The volume per atom of HfTiPb2O6 (Pmm2) depends on the biaxial strain in the (100) plane. Target: 13.785 Å³, tolerance 0.020 Å³. Each run is a PET-MAD-S 1.6 calculation in UPET 0.3.1. Runs are possible at -1.2, 0, +1.2 and +2.4 % only.

We begin at 0 % and get 13.605 Å³.

The value so far is too low. Since stretching a crystal usually gives it more volume, the next setting is +1.2 %. It gives 13.717 Å³.

The last two points, joined by a straight line, hit the target near +1.9 %. Next run: +2.4 %. Result: 13.829 Å³.

No setting meets the tolerance. The target 13.785 Å³ lies between the results for +1.2 % and +2.4 %, two neighbouring settings. Neither is close enough. The nearest is +2.4 %, with 13.829 Å³. A straight line between the two results reaches the target at about +1.9 %.